# Searching crystals that contain nickel for a chosen formation energy

Among 10 crystals that contain nickel, which one has a formation energy of −0.1187 eV/atom (within 0.0200 eV/atom)? We compute candidates singly with PBEsol in the unnamed code.

Each candidate comes with a known mean atomic mass, listed below.

| candidate | structure | mean atomic mass (u) |
|---|---|---|
| Co3Ni3Sn4TeS3 | Cm | 75.1 |
| FeNi6Pt | Cmmm | 75.4 |
| Fe6CoNi2Pd2Pt | Cm | 76.6 |
| TiNi2B | Heusler | 44.0 |
| Co3Ni2Pt | I4_1/amd | 81.5 |
| Co3Ni3Pt2 | C2/m | 92.9 |
| ScNi6TeC2S | Pm | 52.8 |
| TaNiGe | P6_3mc | 104.1 |
| Ti3Ni3SiGe2 | P-6 | 54.8 |
| NiSi | Pmmn | 43.4 |

Earlier results for crystals that contain nickel show that those with a higher mean atomic mass mostly have a higher formation energy. We use this to guide the choice. The first candidate is Co3Ni3Pt2, and its formation energy comes out as −0.0162 eV/atom. That is too high, so we take a crystal with a lower mean atomic mass: Fe6CoNi2Pd2Pt, with 76.6 u. It gives −0.0294 eV/atom. Too high, so we turn to a lower mean atomic mass and pick Co3Ni3Sn4TeS3 (75.1 u). The result is −0.3388 eV/atom. That is too low, so we take a crystal with a higher mean atomic mass: FeNi6Pt, with 75.4 u. It gives −0.0617 eV/atom. The search uses four runs in total. Its results and its guiding rule narrow the mean atomic mass down to the range between 75.1 u and 75.4 u. The list of untried candidates contains nothing in that range, so we end the search with FeNi6Pt as the closest case, at −0.0617 eV/atom.